Finding the biaxial strain in the (001) plane that gives BaTiO3 (cubic perovskite) a chosen maximum zone-centre phonon frequency without LO shift

For BaTiO3 (cubic perovskite), the question is at which biaxial strain in the (001) plane the maximum zone-centre phonon frequency without LO shift reaches 652.3 cm⁻¹, within 2.0 cm⁻¹. Calculations with rigid-ion Morse in LAMMPS 22 Jul 2025 answer it one run at a time. It helps to keep in mind that the calculations cover just -2.4, -1.6, -0.8 and 0 %, and nothing beyond these settings.

We begin at 0 %, which gives 643.6 cm⁻¹. The first run already used a setting at one end of the available range, and its result came out too low. That leaves only settings on one side to try, so the next run uses -0.8 %. It gives 652.4 cm⁻¹. With this, the target of 652.3 cm⁻¹ is met within the tolerance, and no further runs are needed. The runs also allow an interpolated estimate: exactly 652.3 cm⁻¹ at about -0.791 %.